## Selecting one of the crystals that contain calcium by its band gap

Target: a band gap of 6.581 eV, within 0.200 eV. Candidates: 9 crystals that contain calcium. Each is calculated with PBE0@PBE in GPAW 26.7.0, one at a time. The crystal structures were relaxed beforehand with LDA.

For each candidate, the mean atomic mass is known in advance. The values are:

```json
[
  {"candidate": "Ba2CaWO6 (I4/m)", "mean atomic mass (u)": 59.5},
  {"candidate": "CaMgSi2O6 (C2/c)", "mean atomic mass (u)": 21.7},
  {"candidate": "SrCaSn2O6 (Imm2)", "mean atomic mass (u)": 46.1},
  {"candidate": "CaSnO3 (Amm2)", "mean atomic mass (u)": 41.4},
  {"candidate": "Ca4SiIBr3 (P-43m)", "mean atomic mass (u)": 61.7},
  {"candidate": "CaF2 (fluorite)", "mean atomic mass (u)": 26.0},
  {"candidate": "CaSnO3 (cubic perovskite)", "mean atomic mass (u)": 41.4},
  {"candidate": "Ba2CaTeO6 (I4/m)", "mean atomic mass (u)": 53.8},
  {"candidate": "Ca2WMoO8 (I-4)", "mean atomic mass (u)": 40.7}
]
```

The choice is guided by earlier results for crystals that contain calcium. In these, the band gap is mostly smaller where the mean atomic mass is higher.

The first candidate is Ca4SiIBr3. Its band gap comes out at 1.730 eV.

This is too low. A crystal with a lower mean atomic mass is next: Ca2WMoO8, with 40.7 u. It gives 6.188 eV.

To bring the value up, a crystal with a lower mean atomic mass is chosen. This is CaF2 (26.0 u), which gives 10.643 eV.

The search stopped after three runs. According to the results and the search rule, the wanted mean atomic mass lies between 26.0 u and 40.7 u. No untried candidate has a mean atomic mass in this range. The closest result was 6.188 eV, for Ca2WMoO8.